The target is a strain normal to the plane of 0.36 % for KNaHf4Bi2O12 (Pmm2), within 0.08 %. The corresponding biaxial strain in the (100) plane is located by a sequence of PBEsol calculations in VASP. Calculations can be carried out only at -1, -0.5, +0.5 and +1 %.

The initial run is made at +1 % and yields -0.79 %. The current value is too low. It is known that a crystal that is stretched in a plane usually gets thinner across it. The search therefore moves to +0.5 %, which yields -0.40 %. From a linear estimate based on the last two runs, the target lies at about -0.47 %. The next run is therefore made at -0.5 %, the nearest available setting, and gives 0.40 %. The target, 0.36 %, is thus reached within the tolerance after three runs.